For NbC (rock salt), the question was at which pressure its longitudinal speed of sound would equal 7.725 km/s, within 0.020 km/s. It was answered with PET-OMAD-S calculations run in UPET 0.3.1. Runs were possible only at 0, 2.5, 5 and 7.5 GPa.

A first run was made at 0 GPa, giving 7.492 km/s. The value from the first run, made at the edge of the available settings, was too low. This left settings on one side only. 2.5 GPa came next and gave 7.596 km/s. A straight line through the last two runs reached the target at about 5.6 GPa. The nearest available setting was 5 GPa, which gave 7.731 km/s. That value was close enough to 7.725 km/s, and the search stopped there, having taken three runs.